Using PBEsol in VASP 6.6.1, we search for the strain along [010] under uniaxial stress that gives HfNb2CN2 (Imm2) a mean nearest-neighbour distance of 2.1766 Å, within 0.0030 Å. Calculations were possible only at -2.4, -1.2, 0, +1.2 and +2.4 %.

The first run, at −2.4 %, gives 2.1515 Å.
The value so far is too low. Since stretching a crystal usually moves its atoms apart, the next setting should lie on the side that corrects this, so we try 0 %, which gives 2.1944 Å.
Drawing a straight line through the last two results, we expect the target at about −1.0 %. The nearest setting we can use is −1.2 %. It gives 2.1773 Å.
Since the result now agrees with the target within the tolerance, no further runs are needed.